Which biaxial strain in the (111) plane gives CaS (rock salt) a density of 2.539 g/cm³ within 0.004 g/cm³? Calculations with PET-OMat-S in UPET answer this. Calculations are available only at -0.8, 0, +0.8 and +1.6 %.

Starting from 0 % gives 2.565 g/cm³. The search moves to +0.8 %, because the value is too high and stretching a crystal usually lowers its density. The result there is 2.538 g/cm³.

That matches the target of 2.539 g/cm³ within the tolerance, and the search stops here. Exactly 2.539 g/cm³ would lie at about +0.770 %, interpolated between the runs.